Tuning the minimum direct gap of RbBr (rock salt) by pressure

The aim was to find the pressure at which RbBr (rock salt) has a minimum direct gap of 4.755 eV, to within 0.030 eV, using PBEsol calculations in Quantum ESPRESSO 7.5. The available runs are restricted to 0, 1.5, 3 and 4.5 GPa, and intermediate settings were not computed.

Starting at 0 GPa, we obtain 4.227 eV. With the first run at an extreme setting giving too low a value, there was only one way to go, and 3 GPa was run next, giving 4.598 eV. By a linear estimate from the last two results the target lies near 4.3 GPa, so the next run was at 4.5 GPa, the closest available, giving 4.736 eV. That is close enough to the target, 4.755 eV, and the search stops here after three runs.